A band gap of 2.9 eV, within 0.2 eV, is to be found among 15 crystals of space group Cmc2_1. Calculations with G0W0@PBE in VASP 6.6.1 are carried out for one candidate at a time. Relaxation of the crystal structures had been carried out with PBEsol before the present calculations were made. The mean atomic mass of each candidate is already known and is listed in the table below.

| candidate | mean atomic mass (u) |
|---|---|
| B3P2N | 18.06 |
| Li2SiO3 | 14.99 |
| In3AsP2 | 80.22 |
| SiSn2C3 | 50.26 |
| AlB2N3 | 15.10 |
| Ga3AsP2 | 57.67 |
| HfSi2C3 | 45.12 |
| MgGeO2 | 32.23 |
| Si2N2O | 20.04 |
| NaSi2N3 | 20.20 |
| Al3As2P | 43.63 |
| Ga2O3 | 37.49 |
| Cs2Se3 | 100.55 |
| LiSi2N3 | 17.52 |
| YAl2N3 | 30.82 |

In earlier results for crystals of space group Cmc2_1, the band gap mostly falls as the mean atomic mass rises, a higher mean atomic mass going with a smaller band gap. This trend guides the selection.

The search begins with In3AsP2, and its band gap is found to be 0.9 eV. To raise the result, a crystal with a lower mean atomic mass is required, and SiSn2C3, with 50.26 u, is selected. It gives 2.9 eV. The result lies within the tolerance of the target, so this is the crystal that was looked for, and the search is concluded after two runs.